# The density of crystals that contain sulfur: a search for a given value

To identify which of 9 crystals that contain sulfur reaches a density of 7.630 g/cm³ within 0.040 g/cm³, the density is calculated candidate by candidate with LDA as implemented in CP2K.

The following table gives the mean atomic mass of every candidate, which is known in advance.

```
candidate           mean atomic mass (u)
Zn2CdHgSe3S (Pm)                    89.1
BiSbS3 (R3m)                        85.4
MgHgS2 (P-4m2)                      72.3
Sn3SO6 (Cmcm)                       48.4
Sn2Pb3Te3S2 (Imm2)                 130.6
Cd4Pb4SeS7 (Cm)                     98.9
Zn3Hg2SeS4 (Imm2)                   80.5
CdSn3S4 (Pm-3m)                     74.6
CdS (rock salt)                     72.2
```

For crystals that contain sulfur, it is known from earlier results that the density is mostly higher where the mean atomic mass is higher. This relation served as a guide in the search.

A value of 4.947 g/cm³ is found for the first candidate, Sn3SO6. The value is too low, and Sn2Pb3Te3S2, having a higher mean atomic mass of 130.6 u, is therefore examined. It gives 7.617 g/cm³. This crystal meets the target within the tolerance and is thus the one being looked for.